Task: find the biaxial strain in the (010) plane at which NaLi2F3 (P2/m) has a volume per atom of 9.650 Å³ ± 0.010 Å³, using PBEsol in Quantum ESPRESSO. No setting other than -1, -0.5, 0, +0.5 and +1 % can be run.

A first calculation at +0.5 % yields 9.776 Å³. The value so far is too high. Since stretching a crystal usually gives it more volume, the next setting is 0 %, which gives 9.710 Å³. A linear estimate based on the last two runs gives about -0.45 %. The closest setting available is -0.5 %, with 9.646 Å³. The result is close enough to 9.650 Å³, and the search ends here.